**A search by formation energy among crystals that contain gallium**

Among 10 crystals that contain gallium, we look for one that reaches a formation energy of -0.646 eV/atom, within 0.030 eV/atom, calculating each candidate with AM05 in SIESTA 5.4.2. Earlier calculations give the volume per atom of each candidate, as the following table lists.

\begin{tabular}{lr}
\hline
candidate & volume per atom (Å³) \\
\hline
Ga4As3P (Pmm2) & 22.43 \\
ScAlGa3InN6 (Cm) & 12.45 \\
CaGa2 (R-3m) & 23.90 \\
GaSb2AsP2 (Cm) & 28.09 \\
Al2GaInTe4 (I222) & 28.42 \\
Al3GaSb2As2 (Pm) & 26.36 \\
AlGaIn2Te2Se2 (C2) & 28.30 \\
GaIn10Pb (C2) & 26.00 \\
AlGa3As3N (Cm) & 19.75 \\
Ga4SbAs2P3 (R3m) & 23.65 \\
\hline
\end{tabular}

The choice follows a trend from earlier results for crystals that contain gallium: those with a larger volume per atom mostly have a higher formation energy.

Starting with GaSb2AsP2, we find a formation energy of 0.096 eV/atom. Since the value is too high, we choose AlGa3As3N, with a smaller volume per atom of 19.75 Å³. The calculation gives -0.309 eV/atom. A straight line through the last two results puts the target at a volume per atom of about 12.81 Å³. Among the crystals left, ScAlGa3InN6 comes nearest with 12.45 Å³, and it gives -0.821 eV/atom. The search ends here without a match. The results so far, together with the rule that guides the search, place the wanted crystal at a volume per atom between 12.45 Å³ and 19.75 Å³, but none of the untried candidates falls in that range. The closest result is that of ScAlGa3InN6, at -0.821 eV/atom.